We look for the strain along [100] under uniaxial stress that brings the volume per atom of Si4GeSn (Cm) to 25.940 Å³, within 0.010 Å³, using GFN1-xTB calculations in tblite. Only the settings 0, +0.8, +1.6 and +2.4 % are available for calculation.

A first calculation at +1.6 % yields 25.857 Å³.

The current value is too low. It is known that stretching a crystal usually gives it more volume, so the search shifts to +2.4 % and finds 25.942 Å³.

This result lies close enough to the target of 25.940 Å³, and the search ends after two runs.

Between the runs, an interpolation puts the exact target of 25.940 Å³ at about +2.381 %.